The aim is to find, among 12 crystals of space group I4/mmm that contain oxygen, a crystal whose band gap equals 0.449 eV to within 0.100 eV. Candidates are evaluated successively by WC calculations with GPAW. Prior to these calculations, all structures had been relaxed using PBEsol. Known values of mean atomic mass for the candidates are given below.

```
candidate,mean atomic mass (u)
Y2SeO2,58
Bi2SO2,96
Pb4As2O,142
Sr2ZrO4,47
Sr2SnO4,51
Ba2ZrO4,61
Ce2AuO4,77
Ba2PbO4,78
Bi2TeO2,116
Ba2HfO4,74
Ta2O5,63
Bi2SeO2,106
```

As earlier results for crystals of space group I4/mmm that contain oxygen show, candidates whose mean atomic mass is higher usually have a band gap that is smaller. The search is steered by this trend. The search starts with Ba2PbO4, which gives 1.418 eV. The result being too high, the search proceeds to Bi2SO2, whose mean atomic mass of 96 u is higher. It returns 0.728 eV. A linear estimate from the two most recent results suggests a mean atomic mass of approximately 103 u. The nearest remaining candidate is Bi2SeO2, with 106 u, which yields 0.440 eV. After three runs, Bi2SeO2 is found to meet the target, with 0.440 eV.